Which pressure yields a volume per atom of 12.07 Å³ (within 0.03 Å³) for Si2C (P3m1)? We answer with PBEsol calculations in VASP. The set of possible settings consists of 0, 2, 4 and 6 GPa and nothing in between.

At 0 GPa, the first calculation yields 12.57 Å³. The current result is too high. We use the fact that pressure lowers the volume per atom and choose 4 GPa as the next setting. This run gives 12.20 Å³. The linear estimate from the last two runs points to about 5.4 GPa. We run at 6 GPa, the closest available setting, and obtain 12.05 Å³. We accept this result, since it falls within the tolerance around the target 12.07 Å³. The search ends after three runs.